### The minimum direct gap of Al2BN3 (P6_3mc) and the pressure needed to hit the target

To see where the minimum direct gap of Al2BN3 (P6_3mc) comes to 6.359 eV within 0.020 eV, I varied the pressure and calculated each case with HSE06@PBE in GPAW 26.7.0. The atomic positions and cells were taken from a prior r2SCAN relaxation. I can't choose the setting freely. The runs can be done at 0, 4, 8 and 12 GPa and at no other values.

I started at 0 GPa and got 6.011 eV.

The value from my first run was too low, and that run had used the last setting available in that direction. That left one side only, so I tried 8 GPa and got 6.349 eV. Close enough to the target, so I stopped here.